## Finding the share of Cr replaced by Co that gives CrSBr (single layer) a chosen ionisation energy

The question here is at which share of Cr replaced by Co the ionisation energy of CrSBr (single layer) reaches 6.163 eV, within 0.030 eV. We answer it with r2SCAN calculations in VASP. Before any of this, the structures had already been relaxed with PBE. The list of possible settings is short: 0, 25, 50, 75 and 100 %. Nothing outside that list can be run.

A first run at 25 % gives 6.435 eV. That is too high, and from one run we can't tell which way to go. So we try 0 % as well, which gives 6.594 eV.

A straight line through the two most recent points crosses the target at about 68 %. Running at the nearest setting, 75 %, gives 6.170 eV. This result is close enough to the target of 6.163 eV, which ends the search.

Laid out in order, the runs look like this.

| share replaced (%) | ionisation energy (eV) |
|---|---|
| 25 | 6.435 |
| 0 | 6.594 |
| 75 | 6.170 |